Target: a minimum direct gap of 1.516 eV for MoBr2O2 (single layer), within 0.010 eV. I vary the biaxial strain in its plane and calculate with PBEsol, using GPAW. I relaxed all crystal structures with PBE before these calculations. Only -0.5, 0, +0.5 and +1 % can be computed, so I stay with those.

At -0.5 % the result is 1.355 eV.

I started at one end of the available settings and the value was too low. Every remaining setting lies on one side. With 0 % the value is 1.431 eV.

A linear estimate gives about +0.56 %. I take +0.5 %, the nearest setting, and get 1.510 eV.

+0.5 % meets the target with 1.510 eV. I needed three runs.